The question here is which of 12 crystals that contain scandium has a band gap of 4.0 eV, to within 0.2 eV. I calculated the band gap of the candidates one after another with LDA, using Elk. For the geometries, I used structures relaxed beforehand with a different method, PBEsol. The table below gives the known mean atomic mass of every candidate.

| candidate | mean atomic mass (u) |
|---|---|
| Sc3InN (Pm-3m) | 52.7 |
| NaScO2 (R-3m) | 25.0 |
| ScAlAs2 (P-4m2) | 55.4 |
| Sc3PbC (Pm-3m) | 70.8 |
| ScGaN2 (R-3m) | 35.7 |
| ScAl2Sb3 (P-6m2) | 77.4 |
| LiScSe2 (P-6m2) | 52.5 |
| ScOF (R-3m) | 26.7 |
| ScAlN2 (R-3m) | 25.0 |
| Sc3GaN4 (Cmmm) | 32.6 |
| ScInN2 (R-3m) | 46.9 |
| MgSc2Al (Heusler) | 35.3 |

For crystals that contain scandium, previous results indicate that the band gap is mostly smaller when the mean atomic mass is higher. This guided my selection.

The first candidate was ScGaN2, for which I obtained a band gap of 1.3 eV. This is too low, so I turned to a crystal with a lower mean atomic mass: NaScO2, whose mean atomic mass is 25.0 u. It gave 3.9 eV. The crystal thus meets the criterion, and the search was complete after two runs.